**The band gap of crystals that contain rubidium: a search for a wanted value**

The task is to find, among 10 crystals that contain rubidium, a crystal with a band gap of 5.9 eV, within 0.2 eV. We calculate the band gap for one candidate after another, with HSE06 in VASP. The crystal structures used here had been relaxed beforehand with PBE.

We already know the mean atomic mass of each crystal, and the table gives these values.

| candidate | mean atomic mass (u) |
|---|---|
| Rb2HfCl6 (Fm-3m) | 62.46 |
| RbTlSn2I6 (P4/mmm) | 128.87 |
| Rb2HfF6 (P-3m1) | 51.49 |
| Rb2WCl6 (Fm-3m) | 63.05 |
| RbTaO3 (R3m) | 62.88 |
| RbZnF3 (cubic perovskite) | 41.57 |
| RbKZn2F6 (Fm-3m) | 36.93 |
| CsRbSn2Br6 (P4/mmm) | 93.52 |
| RbKLa2Sn4O12 (I4/mmm) | 53.46 |
| RbTaO3 (Amm2) | 62.88 |

To choose among the candidates, we use a trend seen in earlier results for crystals that contain rubidium: those with a higher mean atomic mass mostly show a smaller band gap.

We start the search with RbTaO3 (Amm2) and obtain 3.7 eV. This is too low, so we turn to a crystal with a lower mean atomic mass: RbZnF3, whose mean atomic mass is 41.57 u. It gives 6.0 eV. This is close enough to the target, so we have found the crystal in question.